For Al3Ag (P4/mmm), which biaxial strain in the (001) plane gives a volume per atom of 15.52 Å³, within 0.03 Å³? We answer this with calculations in UPET, using PET-OMAD-S. Calculations can be run only at the following settings: -3, -2, -1 and 0 %.

A first calculation at 0 % yields 16.14 Å³.
The value so far is too high. Since stretching a crystal usually gives it more volume, the next setting to try is -2 %, which gives 15.73 Å³.
The last two points, joined by a straight line, reach the target at about -3.0 %. The closest available setting, -3 %, gives 15.52 Å³.
This is within the tolerance of the target, and the search is complete.